This page follows a search among 11 crystals of space group P-6m2 for an elastic constant C33 of 122.6 GPa, within 10.0 GPa. Each candidate gets its own PET-OMat-S calculation in UPET 0.3.1.

The following table gives the volume per atom of the candidates, taken from earlier calculations.

| candidate | volume per atom (Å³) |
|---|---|
| Ti2VCo2Ge | 13.638 |
| Cu2AgSb | 18.209 |
| Mn6PtIr | 11.736 |
| In2Ag3Au3 | 18.895 |
| Y2MgC2 | 18.463 |
| Ti2NbSiC2 | 12.462 |
| ZrNi6Si4 | 12.282 |
| LaY2 | 34.403 |
| FeCo2Ni | 10.780 |
| LaCeRu2Sn2 | 23.113 |
| Rb4CuPBr3 | 42.123 |

Earlier results for crystals of space group P-6m2 show that those with a larger volume per atom mostly have a lower elastic constant C33. We use this to guide the choice.

The first candidate is Mn6PtIr, and its elastic constant C33 comes out as 298.5 GPa. The result is too high. Next comes LaY2, whose volume per atom is larger at 34.403 Å³, and it yields 58.6 GPa. The result is too low. Next comes LaCeRu2Sn2, whose volume per atom is smaller at 23.113 Å³, and it yields 59.5 GPa. This is too low, so we move to a crystal with a smaller volume per atom: Cu2AgSb, with 18.209 Å³. It gives 128.5 GPa. This crystal meets the target of 122.6 GPa, so the search ends after four runs.